I ran LDA in the unnamed plane-wave code to find the biaxial strain in the (001) plane at which Cs2RbTaO8 (I-42m) reaches a volume per atom of 17.38 Å³. The tolerance was 0.04 Å³. At the moment the only settings I can compute are 0, +1, +2 and +3 %.

The first run, at +2 %, gives 17.11 Å³. Right now the value is too low. Since stretching a crystal usually gives it more volume, I moved to +3 %. The value there is 17.35 Å³. That is within the tolerance, so the search stops here.